For AgBiO3 (R-3), the aim is a volume per atom of 15.649 Å³, within 0.020 Å³, and the quantity to be varied is the strain along [0001] under uniaxial stress. The calculations were carried out at the PET-OMat-S level in UPET. Calculations are, however, available only at 0, +1.2, +2.4 and +3.6 %, so the answer must be drawn from these settings alone.

Starting at 0 %, one obtains 15.428 Å³.

+1.2 % is the setting taken next. The reasoning is straightforward: the value is at present too low, and stretching a crystal usually gives it more volume. At +1.2 % the calculation gives 15.536 Å³.

Taking the last two results to lie on a straight line gives an estimate of about +2.5 %, and the run is made at the nearest available setting, +2.4 %. It gives 15.642 Å³.

This falls within the tolerance, and the search concludes after three runs.